My aim was to find the biaxial strain in the (010) plane for which the volume per atom of V2HgP4O14 (P-1) comes to 12.08 Å³ with an accuracy of 0.03 Å³. I did this with r2SCAN in VASP 6.6.1. Runs were possible only at -3, -2, -1 and 0 %, so I had to choose from these values.

The first calculation was at 0 %, and the result was 12.30 Å³. The value so far was too high. Since stretching a crystal usually gives it more volume, I moved to -2 %, which gave 11.93 Å³.

From a linear estimate based on the last two runs, the target should be at about -1.2 %. I ran the closest available setting, -1 %, and got 12.10 Å³. That is close enough to the target of 12.08 Å³, and the search ended after three runs.

I have collected every run in the following table, keeping the order in which they were done.

| strain (%) | volume per atom (Å³) |
|---|---|
| 0 | 12.30 |
| -2 | 11.93 |
| -1 | 12.10 |